The search seeks, among 12 crystals that contain phosphorus, one with a density of 5.13 g/cm³ to within 0.10 g/cm³, calculating each candidate in turn with r2SCAN in the unnamed plane-wave code.

Each candidate's mean atomic mass, known in advance, is given below.

\begin{tabular}{lrr}
\hline
candidate & structure & mean atomic mass (u) \\
\hline
GaIn5AsP5 & Pmm2 & 73 \\
Ba2Sr2P2O & I4/mmm & 75 \\
Be2Pb2As3P & R3m & 86 \\
AlIn5SbAs3P2 & P1 & 84 \\
Al3InSb2P2 & R3m & 63 \\
Al5Sb3P2 & R3m & 56 \\
AlGa2P3 & I-4m2 & 43 \\
Al2GaB3P6 & P3m1 & 28 \\
GaIn2As2P & Cm & 80 \\
Ga4AsP3 & Cm & 56 \\
Ta2WMoP4 & Pmm2 & 96 \\
Al3GaAs3P & Pm & 51 \\
\hline
\end{tabular}

For crystals that contain phosphorus, earlier results indicate that the density mostly rises with the mean atomic mass: a higher mean atomic mass usually means a higher density. This informs the selection. For Al3InSb2P2, the first candidate, the density comes out as 3.99 g/cm³. Too low, so the search turns to a higher mean atomic mass, choosing GaIn5AsP5 (73 u), which gives 4.79 g/cm³. From the last two results, a linear estimate gives a mean atomic mass of about 77 u. The closest candidate left is Ba2Sr2P2O (75 u), which gives 4.39 g/cm³. The value for Ba2Sr2P2O runs against the expected trend, and mean atomic mass alone does not determine the outcome. Since the value is too low, AlIn5SbAs3P2 follows, with its higher mean atomic mass of 84 u. The result is 5.08 g/cm³. This crystal meets the criterion, and the search concludes after four runs.